In this exercise, the strain along [11-20] under uniaxial stress is varied until the density of NiCu9 (P-6m2) equals 9.25 g/cm³ within 0.01 g/cm³. The values are calculated with PBEsol using VASP 6.6.1. The search is restricted to the settings at which runs can be performed, namely -2, -1, 0, +1 and +2 %.

At 0 %, the initial run gives 9.32 g/cm³.

Because stretching a crystal usually lowers its density, a result that is too high tells us on which side of the current setting to look. The next run uses +1 % and yields 9.28 g/cm³.

From a linear estimate based on the last two runs, the target should be reached at about +1.7 %. The run at +2 %, the nearest possible setting, gives 9.25 g/cm³.

The result is within the tolerance, so the target of 9.25 g/cm³ is met and no further runs are needed.